Selecting a crystal with a prescribed maximum gap near the Fermi level from point defects in crystals that contain oxygen

Which of 9 point defects in crystals that contain oxygen has a maximum gap near the Fermi level of 0.42 eV, within 0.10 eV? The maximum gap near the Fermi level is calculated with N12 in VASP for one candidate at a time.

Earlier calculations give the change in volume per atom of each candidate, listed in the following table.

| candidate | crystal structure | defect | change in volume (%) |
|---|---|---|---|
| BaSrCa2Sb2O | I4mm | S-doped, cell of 35 atoms | 2.9 |
| ZrSiO4 | I4_1/amd | Bi-doped, cell of 48 atoms | 3.8 |
| TaInO4 | P2/c | Zn-doped, cell of 24 atoms | -1.0 |
| InAgO2 | R-3m | Hg-doped, cell of 28 atoms | 1.5 |
| LiNbO3 | R3c | 25% Ru | 0.3 |
| LaAlO3 | R-3c | Sc-doped, cell of 40 atoms | -0.7 |
| BaNiO3 | P6_3mc | Co-doped, cell of 30 atoms | -0.2 |
| WO3 | P6/mmm | 11.1% Ti | 0.5 |
| AlAgO2 | Pna2_1 | Ga-doped, cell of 32 atoms | 1.0 |

Among point defects in crystals that contain oxygen, a larger change in volume per atom mostly goes with a smaller value of maximum gap near the Fermi level, according to earlier results. The search makes use of this.

The first candidate is Zn-doped TaInO4, with a maximum gap near the Fermi level of 3.77 eV.

To bring the value down, the next candidate is S-doped BaSrCa2Sb2O, with a larger change in volume per atom of 2.9 %. Its result is 0.45 eV.

With this result the search for a crystal matching 0.42 eV is complete.